Among 10 crystals that contain tantalum, I searched for one with a longitudinal speed of sound of 7.195 km/s, within 0.060 km/s. The calculations used PBEsol in VASP, one candidate per run.

Earlier calculations give the volume per atom of each candidate. Here they are:

```
candidate           volume per atom (Å³)
TaMoN2 (Pmm2)                      10.29
Ta3B2 (P4/mbm)                     12.40
TaCu (P4/mmm)                      14.55
TaPt3 (Cu3Au type)                 15.42
TaSbO4 (Pc)                        13.13
TaAlCoRu (P4mm)                    13.63
Ta2Mo (P-3m1)                      16.80
ZrTaAl2 (P4/mmm)                   17.48
Ta2Zn2O7 (Fd-3m)                   11.96
TaNbRu2 (P4/mmm)                   15.57
```

I went by a trend seen in earlier results for crystals that contain tantalum. Those with a larger volume per atom mostly have a lower longitudinal speed of sound.

1. The first candidate is TaAlCoRu. Its longitudinal speed of sound comes out as 5.609 km/s.
2. That is too low. So the next candidate has a smaller volume per atom: TaMoN2, at 10.29 Å³. It gives 7.193 km/s.

That settles it, after two runs in total.